For H5C9SClO (P-1), the lattice parameter b is to reach 8.680 Å, within 0.010 Å. The pressure needed for this is found with PET-MAD-S 1.6+D3(BJ) calculations in UPET. Values can be obtained at 0, 0.5, 1 and 2 GPa, but not in between.

A first run is made at 0 GPa. The result is 8.777 Å. So far the value is too high. It is known that pressure usually shortens the lattice parameters. The search therefore moves to 0.5 GPa, which gives 8.676 Å. With this, the target is reached. Two runs were needed in total. Interpolation between the runs puts the exact value of 8.680 Å at about 0.480 GPa.